The question here is what biaxial strain in the (001) plane brings the volume per atom of RbTl2Bi (Heusler) to 35.451 Å³, to within 0.030 Å³. Calculations with PBE in GPAW 26.7.0 answer it. The runs are limited to the following settings: -0.8, 0, +0.8 and +1.6 %.

The first calculation, at 0 %, gives 35.633 Å³. Stretching a crystal usually gives it more volume. Given that the value is too high, -0.8 % is the sensible next setting, and it gives 35.461 Å³. Good enough. The search ends here, after two runs in total.